Finding the pressure that gives Si3Ge (P3m1) a chosen volume per atom

At which pressure does the volume per atom of Si3Ge (P3m1) reach 20.488 Å³, within 0.020 Å³? Calculations with PBEsol in Quantum ESPRESSO answer this. The choice is limited to 0, 0.5, 1 and 2 GPa, since runs are possible only there.

The search starts at 0 GPa, which gives 20.594 Å³.

So far the result is too high, and pressure lowers the volume per atom. The search therefore continues with 1 GPa, giving 20.366 Å³.

A straight line through the last two runs reaches the target at about 0.46 GPa. The nearest available setting, 0.5 GPa, gives 20.478 Å³.

This meets the target of 20.488 Å³ within the tolerance after three runs.